### A crystal with the wanted transverse speed of sound among crystals that contain molybdenum

We go through 14 crystals that contain molybdenum one at a time, computing the transverse speed of sound with PET-OMat-S in UPET, until one lands within 0.09 km/s of 4.81 km/s. For guidance we list the known mean atomic mass of each candidate:

```
candidate,structure,mean atomic mass (u)
Co5Mo3,R32,72.81
TaW2Mo,P4/mmm,161.15
WMoSi2Ge2,Amm2,80.20
NbCrMo2C2,P3m1,60.14
TaMoO4,Cmmm,56.82
TiVIrMo,F-43m,96.74
VMoAs2,P3m1,74.18
Cu5RhMo2,Amm2,76.57
Ta2WMo3,P4/mmm,138.93
Hf5WMo2N8,Pm,86.27
TaNbMo2,C2/m,116.44
W3MoSi7Ge,Amm2,76.39
MoB,I4_1/amd,53.38
ScMoC2,P6_3/mmc,41.23
```

Within crystals that contain molybdenum, earlier results show that a higher mean atomic mass mostly means a lower transverse speed of sound. The search relies on this rule for these crystals only.

1. Starting candidate Co5Mo3. Result: 2.53 km/s.
2. Since the value is too low, we try ScMoC2, which has a lower mean atomic mass (41.23 u). Result: 4.78 km/s.

This is the crystal we want, and the search ends.